At which pressure does the lattice parameter a of SrTiAl2O6 (R32) come to 5.149 Å, to within 0.002 Å? This is answered here by r2SCAN calculations using VASP 6.6.1. Calculations are available only at the settings 0, 1.5, 3 and 6 GPa.

The first run, at 0 GPa, gives 5.193 Å. Because pressure usually shortens the lattice parameters, a value that is too high indicates on which side the search should continue. Accordingly, 3 GPa is tried next, and 5.169 Å is obtained. The last two runs, joined by a straight line, put the target at roughly 5.5 GPa. The run is made at 6 GPa, the nearest available setting, and gives 5.148 Å. Agreement with the target within the tolerance is reached, and the search is closed, three runs having been made.